**Finding the biaxial strain in the (0001) plane that gives GaInP2 (R3m) a chosen volume per atom**

The aim is to find the biaxial strain in the (0001) plane at which the volume per atom of GaInP2 (R3m) reaches 22.5 Å³, within 0.1 Å³. Calculations with PBE+D3(BJ) in CP2K 2026.2 answer this. The available runs cover the settings -1.5, 0, +1.5 and +3 %. No other setting can be run.

At 0 %, the result is 23.0 Å³. The value obtained so far was too high. It is known that stretching a crystal usually gives it more volume. The next run therefore used −1.5 %, on the side this points to. It gave 22.5 Å³. The result meets the target of 22.5 Å³ within the tolerance. No further run is needed, and the search ends after two runs.